At what share of Ge replaced by Hf does Si3Ge3N8 (Pm) get a formation energy of -0.8783 eV/atom, within 0.0300 eV/atom? Calculations with PBEsol in VASP answer that. The available runs are at 0, 33.3, 66.7 and 100 %, and computing at any other setting was not possible.

At 0 %, the first calculation comes out at -0.7228 eV/atom. With the first run at the end of the range already too high, the search could only move one way. Running 66.7 % gave -1.1131 eV/atom. From a linear estimate through the last two runs, the target should be near 27 %. The closest available setting, 33.3 %, gives -0.8660 eV/atom. That is within tolerance of the target, so the search stops here.